Searching among crystals of space group P4mm for a crystal with a chosen band gap

Calculations at the HSE03 level in the unnamed code are used here to find, one by one, which of 8 crystals of space group P4mm has a band gap of 3.3 eV, within 0.1 eV. Before these calculations, all structures were relaxed with PBE. Each candidate comes with a known mean atomic mass, listed here.

| candidate | mean atomic mass (u) |
|---|---|
| MgCd2SnO4 | 53.98 |
| WMoO6 | 46.97 |
| BaTi2PbO6 | 53.63 |
| BaCaTi2O6 | 36.91 |
| Sr2ZrTiO6 | 41.03 |
| BaSrTi2O6 | 41.67 |
| KTi2TaO6 | 41.18 |
| Sr2ZrPbO6 | 56.97 |

Guiding the choice is a rule from earlier results for crystals of space group P4mm: as mean atomic mass rises, band gap mostly falls.

The search begins with KTi2TaO6, which gives 0.0 eV.

The value lies below the target. A candidate with a lower mean atomic mass is needed. BaCaTi2O6, at 36.91 u, gives 3.3 eV.

Being within the tolerance, this crystal concludes the search.